This section follows a search through 13 crystals that contain hafnium for a density of 9.5 g/cm³, with a tolerance of 0.3 g/cm³, where each candidate was calculated in turn with PBEsol in VASP. Each candidate's mean atomic mass, available before the search, appears in the table below.

\begin{tabular}{lr}
\hline
candidate & mean atomic mass (u) \\
\hline
SrMgHfPbO6 (Pmm2) & 59.4 \\
HfTi2C2N (I4mm) & 52.0 \\
HfPb (CsCl type) & 192.8 \\
Zr2HfTiS8 (C222) & 55.4 \\
Sc4ZrHfO10 (Amm2) & 38.1 \\
HfNb6N7 (R-3m) & 59.6 \\
Zr2HfSnO8 (I-4) & 50.6 \\
Li4Hf2TaV (Pmm2) & 77.1 \\
HfTaNb2N4 (P2/m) & 75.2 \\
ZrHfSn2O8 (P2) & 52.9 \\
Hf5As5O2 (C2/m) & 108.3 \\
Hf2SnC (P6\_3/mmc) & 121.9 \\
HfSnPb3O7 (I4mm) & 85.9 \\
\hline
\end{tabular}

For crystals that contain hafnium, previous results indicate that the density is mostly higher when the mean atomic mass is higher, and the search made use of this.

The search begins with Sc4ZrHfO10, which gives a density of 4.7 g/cm³.

Since the result lies below the target, the next candidate has a higher mean atomic mass. It is Hf5As5O2, at 108.3 u, and it gives 10.8 g/cm³.

A linear estimate based on the last two results suggests a mean atomic mass of about 93.3 u. The nearest remaining candidate is HfSnPb3O7, at 85.9 u, with a result of 9.7 g/cm³.

This crystal meets the target within the tolerance and ends the search.